# Locating the share of Fe replaced by Al at which Fe4Co (I4/m) reached the desired volume per atom

For Fe4Co (I4/m), the aim was to find the share of Fe replaced by Al at which the volume per atom came to 11.8 Å³, to within 0.1 Å³. This was done by calculations with PBE, using the unnamed code. Only the settings 0, 25, 50, 75 and 100 % were open to calculation.

The search began at 0 %, where the value came out at 11.6 Å³. A value that was too low came from the first run, which had used the outermost setting. This left settings on a single side, and the run with 50 % that came next gave 12.4 Å³. With the target between the values at 0 % and 50 %, the search continued at 25 %, in between, where it gave 11.8 Å³. The result was therefore close enough to the target of 11.8 Å³, and no further runs were made.

The runs described above are listed in the table below in the order in which they were carried out.

\begin{tabular}{lr}
\hline
share replaced (\%) & volume per atom (Å³) \\
\hline
0 & 11.6 \\
50 & 12.4 \\
25 & 11.8 \\
\hline
\end{tabular}